# Selection of a crystal by Young's modulus from crystals that contain cadmium

The target was a Young's modulus of 40 GPa, within 3 GPa, among 10 crystals that contain cadmium. Each candidate was calculated separately with PET-OMat-S in UPET. The following table gives the volume per atom of the candidates, as found in earlier calculations.

| candidate | volume per atom (Å³) |
|---|---|
| Cd3Pt3SnSb (Pm) | 21.233 |
| Zn2Cd2TeSeS2 (Amm2) | 26.242 |
| MgCdHg3S5 (Imm2) | 25.968 |
| CrCd2O4 (I4/mmm) | 12.092 |
| Mg4Zn3CdTe8 (R3m) | 32.873 |
| Mg2CdSn2S5 (I4/mmm) | 21.701 |
| Zn3Cd2Se2S3 (Cm) | 23.796 |
| Be4CdSe3S2 (I-4m2) | 18.179 |
| SrCdSn2P4 (I-4) | 28.873 |
| CdTe (P3_121) | 32.315 |

The choice of candidates followed earlier results for crystals that contain cadmium, in which a larger volume per atom mostly came with a lower Young's modulus.

The search started with MgCdHg3S5, for which the result was 46 GPa.

The value lay above the target. Zn2Cd2TeSeS2, with a larger volume per atom of 26.242 Å³, was calculated next and gave 54 GPa.

Contrary to the rule of thumb, Zn2Cd2TeSeS2 gave a result further from the target. The volume per atom evidently did not decide everything, and the search continued. Since the value was above the target, the search moved to a larger volume per atom with CdTe, at 32.315 Å³, which gave 40 GPa.

This was the crystal that had been looked for, and the search ended.